### Target minimum optical phonon frequency of YC2 (I4/mmm) and the strain along [001] under uniaxial stress that yields it

Using VASP 6.6.1 with PBEsol, we locate the strain along [001] under uniaxial stress at which YC2 (I4/mmm) reaches a minimum optical phonon frequency of 336.0 cm⁻¹ to within 0.7 cm⁻¹. The available settings are limited to -3, -2, -1 and 0 %.

The search begins at 0 %, which gives 340.3 cm⁻¹.

The result at the extreme setting exceeds the target, which leaves settings on a single side. Of these, -2 % is the next to run, and it returns 331.9 cm⁻¹.

The last two runs define a straight line that meets the target at about -1.0 %. We therefore calculate at -1 %, the nearest option, which gives 336.4 cm⁻¹.

The result meets the target of 336.0 cm⁻¹ within the tolerance, so the search stops after three runs.

All runs from the procedure above appear in the following table in the order we carried them out.

| strain (%) | min. optical phonon at Γ (cm⁻¹) |
|---|---|
| 0 | 340.3 |
| -2 | 331.9 |
| -1 | 336.4 |